Problem: at which pressure does the lattice parameter c of InCu3Ag2Sn2 (Pm) reach 6.504 Å, within 0.009 Å? We answer this with PBE calculations in VASP. Calculations are available only at the following settings: 0, 1.5, 3 and 4.5 GPa.

Starting at 0 GPa, the calculation yields 6.580 Å.

So far the result is too high. We know that pressure usually shortens the lattice parameters. Following that, the next run uses 3 GPa and yields 6.446 Å.

A straight line through the last two runs reaches the target at about 1.7 GPa. The nearest available setting is 1.5 GPa, which gives 6.505 Å.

With this result inside the tolerance, the search ends after three runs.